The question is at which thickness of a film with (100) faces the maximum atomic spin moment of FeCoB2 (Pmn2_1) reaches 1.966 μB, within 0.007 μB. Calculations with PBE in GPAW 26.7.0 are used to answer it. No settings other than 4.5, 6, 7.5 and 9 Å could be computed in this series.

Starting at 4.5 Å, the calculation yielded 1.929 μB.

Since the first run already sat at the end of the range and fell short of the target, the only settings left to test are on the opposite side. Setting 7.5 Å was taken next and gave 2.045 μB.

Since the results at 4.5 Å and 7.5 Å bracket the target, 6 Å was chosen next. The result was 1.966 μB.

This result falls within the accepted tolerance around the target of 1.966 μB. No further setting was tested.